Matching a wanted minimum direct gap among crystals of three elements

Which of 10 crystals of three elements has a minimum direct gap of 4.713 eV, within 0.200 eV? We calculate the minimum direct gap for one candidate at a time, with PBE in SIESTA 5.4.2. Before these calculations, the structures had been relaxed with r2SCAN. For each candidate, the table shows its known mean atomic mass.

```
candidate  structure  mean atomic mass (u)
TaNbSe5         Pmm2                 95.53
ZrTiO4      P2_12_12                 33.85
AlAgS2         I-42d                 49.74
Mg4Zn3O7        R-3m                 28.95
ScAlO3           R3c                 23.99
LaNbO4          Cmmm                 49.30
CaMoO4        I4_1/a                 33.34
CsTaS3        P6_3mc                 82.01
TaNbO5          Pmm2                 50.55
ScAsO4           I-4                 30.65
```

A rule of thumb guides the next pick. In earlier results for crystals of three elements, those with a higher mean atomic mass mostly have a smaller minimum direct gap. LaNbO4 comes first. It gives 2.296 eV. Too low. ScAlO3 has a lower mean atomic mass, namely 23.99 u, so it comes next. It gives 4.771 eV. That is close enough to 4.713 eV. The search among the crystals ends here.